Question: at what biaxial strain in the (0001) plane is the volume per atom of GaInAs2 (P3m1) equal to 25.26 Å³, within 0.04 Å³? Method: revTPSS calculations with VASP 6.6.1. Keep in mind that runs can be done at -1.5, -1, -0.5 and 0 % and nowhere in between.

We start at 0 % and get 25.72 Å³.
The value is too high. Since stretching a crystal usually gives it more volume, the next setting to try is −0.5 %, which gives 25.53 Å³.
Draw a straight line through the last two results: it hits the target near −1.21 %. The nearest setting we can use is −1 %, and it gives 25.34 Å³.
Right direction, but not far enough. The next run, at −1.5 %, gives 25.14 Å³.
No setting hits the target. The neighbours −1.5 % and −1 % give results on either side of 25.26 Å³, but neither is within the tolerance. The closer one is −1 %, with 25.34 Å³. A straight line between the two reaches 25.26 Å³ at about −1.20 %.